We seek the biaxial strain in the (0001) plane at which La5Pb3 (P6_3/mcm) has a mean nearest-neighbour distance of 3.3190 Å, to within 0.0050 Å. The mean nearest-neighbour distance is calculated with r2SCAN using VASP 6.6.1. Consider only -1.2, 0, +1.2 and +2.4 %, since runs at any other setting are not possible here.

A first calculation at +1.2 % gives 3.3526 Å. With the value too high, the next setting is chosen on the side indicated by the fact that stretching a crystal usually moves its atoms apart. This is 0 %, and the result is 3.3288 Å. We proceed further, to -1.2 %, because the previous step fell short. It gives 3.3058 Å. The settings -1.2 % and 0 % are neighbours, and the target 3.3190 Å lies between their results, but neither result is within the tolerance. The closer of the two is 0 %, with 3.3288 Å. Linear interpolation between the two results reaches the target at about -0.5 %.